Candidates: 10 crystals that contain niobium. Wanted: a density of 10.524 g/cm³, allowing 0.200 g/cm³. Each is calculated in turn with PET-OMat-S in UPET 0.3.1. The table gives the mean atomic mass of every candidate, already known before the search.

| candidate | structure | mean atomic mass (u) |
|---|---|---|
| NbSiP | P4/nmm | 50.7 |
| K3NbSe4 | R3c | 65.8 |
| ZrTi2Nb2N5 | Cm | 44.3 |
| NbMnGe2 | P2_1 | 73.3 |
| Ta2NbCrN4 | P3m1 | 70.4 |
| ZrNbC2 | R-3m | 52.0 |
| TiNbS4 | P2_1/c | 44.8 |
| HfNbW2Si4 | Pmm2 | 93.9 |
| TaNbNi6 | P4/mmm | 78.3 |
| HfNbCo4Si4 | Cmmm | 61.9 |

Guide for the search: among crystals that contain niobium, the mean atomic mass and the density have mostly risen together in earlier results, a higher mean atomic mass going with a higher density. For NbSiP, taken first, the calculated density is 5.484 g/cm³. Too low, so next a crystal with a higher mean atomic mass: TaNbNi6 (mean atomic mass 78.3 u), which gives 10.436 g/cm³. This crystal meets the target of 10.524 g/cm³. Search ended after two runs.